Using w2dynamics with PBEsol+DMFT, maximum instantaneous d-shell moment is calculated candidate by candidate to find which of 14 crystals that contain aluminium reaches 1.63 μB within 0.07 μB. Prior to these calculations, the geometries were relaxed using r2SCAN. The calculations assume a paramagnet at 600 K. For each candidate, the maximum lasting d-shell moment from earlier calculations is shown below.

| candidate | structure | max. lasting moment of a d shell (μB) |
|---|---|---|
| V2Al | I4/mmm | 0.3 |
| Cr5AlSi4 | P4/mmm | 2.0 |
| Zr2TiAl | P4/mmm | 0.2 |
| AlPtMo6 | Pm-3 | 0.0 |
| Ta2Al3Rh | P6_3/mmc | 0.1 |
| AlNi3 | Cu3Au type | 0.2 |
| AlCo2SiGe | P3m1 | 0.1 |
| Al2Ni | I4/mcm | 0.0 |
| Al5Co | I4/mcm | 0.0 |
| TaVAl6 | P4/mmm | 0.1 |
| HfAlIrRu | F-43m | 0.0 |
| Mn5Al4Ga | P4/mmm | 2.6 |
| Ti2AlW | P4_2/mmc | 0.3 |
| AlNi | P2_13 | 0.0 |

Guided by earlier results for crystals that contain aluminium, in which a larger maximum lasting d-shell moment mostly accompanies a larger maximum instantaneous d-shell moment, the search picks candidates accordingly. Starting with HfAlIrRu yields 1.40 μB. A larger maximum lasting d-shell moment is needed, and V2Al (0.3 μB) is calculated next, returning 1.91 μB. Next is Ta2Al3Rh, whose maximum lasting d-shell moment of 0.1 μB is smaller. Its result is 1.16 μB. Since the value is too low, Zr2TiAl is tried next, having a larger maximum lasting d-shell moment of 0.2 μB. It yields 1.65 μB. Since this agrees with the target of 1.63 μB, the search ends with this crystal.